Which of 13 crystals that contain gallium has a longitudinal speed of sound of 7.7 km/s, within 0.2 km/s, is determined with PBE+D3 in CP2K 2026.2, the longitudinal speed of sound being calculated for one candidate at a time.

The candidates are listed below together with their mean nearest-neighbour distance, taken from earlier calculations.

| candidate | structure | mean nearest-neighbour distance (Å) |
|---|---|---|
| GaInS3 | R3c | 2.42 |
| Ga3In2As4P | R3m | 2.48 |
| Al2Ga3Sb3P2 | Imm2 | 2.48 |
| GaAgTe2 | I-42d | 2.69 |
| GaAlN2 | P4/mmm | 2.08 |
| LiGaSeS | Cm | 2.31 |
| GaAgSe2 | I-42d | 2.49 |
| Al2Ga3Sb3N2 | Imm2 | 2.18 |
| GaBP2 | R3m | 2.07 |
| Ga4Sb3P | P-43m | 2.53 |
| GaN | zinc blende | 1.97 |
| AlGaIn2S6 | R3 | 2.44 |
| GaGeSn2 | Cm | 2.77 |

Earlier results for crystals that contain gallium indicate that a larger mean nearest-neighbour distance mostly comes with a lower longitudinal speed of sound, and the candidates are chosen with this in mind. A longitudinal speed of sound of 4.5 km/s is obtained for the first candidate, Ga3In2As4P. The value lies below the target. The next candidate, GaBP2, has a smaller mean nearest-neighbour distance (2.07 Å) and yields 7.6 km/s. This crystal matches the target of 7.7 km/s, and the search is stopped.